For Na3LiS4 (P-3m1), the biaxial strain in the (0001) plane giving a strain normal to the plane of -0.77 % (within 0.08 %) is determined by a series of PBEsol runs in VASP. Calculations are available for -2.4, -1.2, +1.2 and +2.4 % only.

The search is started at -1.2 %, which gives 0.40 %. The result is too high, and a crystal that is stretched in a plane usually gets thinner across it. The next setting is therefore +1.2 %, for which -0.38 % is obtained. From the last two runs, a straight line suggests about +2.4 %. The closest setting available is +2.4 %, which yields -0.74 %. The target is thus met within the tolerance after three runs.